I look for the share of Ti replaced by Zr that gives BaTiO3 (cubic perovskite) a lattice parameter a of 4.146 Å, within 0.010 Å. Method: r2SCAN+D3(BJ)-ATM, run in the unnamed code. Runs are possible at 0, 25, 50, 75 and 100 % only.

The first run, at 25 %, gives 4.038 Å. The result is too low. With only one point I do not know which way to move, so I run 50 %: 4.091 Å.

A linear estimate gives about 76 %. I take 75 %, the nearest setting, and get 4.144 Å. That meets the target of 4.146 Å, and I end the search.